The question was at which share of O replaced by S the refractive index of NaO (P-62m) would reach 1.93, within 0.02, and we answered it with PBEsol calculations in VASP. Only the settings 0, 16.7, 66.7 and 100 % are admissible for the calculations.

To begin with we ran at 100 %, and the result was 1.97. That first run, at the outermost setting, gave a value that was too high. Nothing lay past it, so we went the other way to 16.7 %, and the result was 1.68. Since 16.7 % and 100 % bracketed the target, we ran at 66.7 %, in between, and got 1.93. This result was close enough to the target of 1.93, and the search ended after three runs.